For MoB (Cmcm) we are looking for the biaxial strain in the (001) plane that gives a volume per atom of 10.40 Å³, with a tolerance of 0.02 Å³. The calculations use r2SCAN in the unnamed plane-wave code. The list of possible settings is short: -1.6, -0.8, 0, +0.8 and +1.6 %. Nothing outside that list can be run.

The first run is at 0 %, and it gives 10.30 Å³.

Here the physics tells us where to go: stretching a crystal usually gives it more volume. Our value is too low, so we step to +0.8 % and get 10.41 Å³. That falls within the tolerance, so we are done.